**Searching crystals that contain hafnium for a target band gap**

One candidate at a time, HSE06@PBE calculations in GPAW give the band gap of 12 crystals that contain hafnium, with the aim of reaching 1.25 eV within 0.03 eV. The crystal structures had been relaxed with r2SCAN+D3(BJ) before these calculations.

For every candidate, the mean atomic mass is known in advance. The values are as follows.

```
candidate,structure,mean atomic mass (u)
HfS2,P6_3mc,80.87
HfPt2S6,P-31m,84.56
HfS2,CdI2 type,80.87
ZrHfSe4,C2/m,97.60
ZrHfSe3S,Cm,89.78
Hf2SnSe4S2,Cm,95.08
ZrHf4Se10,P-3m1,106.33
HfSn2SeS5,Cm,72.80
HfPtSe2S2,Pm,99.27
Zr2Hf3S10,C2/m,69.23
Zr2HfSe6,R-3,92.75
ZrHfSnSe6,P3m1,95.81
```

Since earlier results for crystals that contain hafnium show that those with a higher mean atomic mass mostly have a smaller band gap, the mean atomic mass of each candidate offered a guide to where its band gap would lie.

Starting with HfSn2SeS5, the calculation gives 1.39 eV. This is too high, so a crystal with a higher mean atomic mass is next: HfS2 (P6_3mc), whose mean atomic mass is 80.87 u. It gives 2.04 eV. Against the rule of thumb, HfS2 (P6_3mc) took the result further from the target. The mean atomic mass is therefore not all that matters, and the search proceeds. With the value too high, a candidate with a higher mean atomic mass follows. ZrHf4Se10, whose mean atomic mass is 106.33 u, gives 1.20 eV. This is below the target, and ZrHfSe4 is chosen next for its lower mean atomic mass of 97.60 u. It yields 1.20 eV. The result lies below the target. The next candidate therefore has a lower mean atomic mass: ZrHfSnSe6, at 95.81 u, which gives 1.18 eV. For ZrHfSnSe6, the value moved away from the target. The mean atomic mass is evidently not the only factor, and the search continues. With the value too low, a candidate with a lower mean atomic mass follows. Zr2HfSe6, whose mean atomic mass is 92.75 u, gives 1.23 eV. This matches the target of 1.25 eV, so the search stops with this crystal.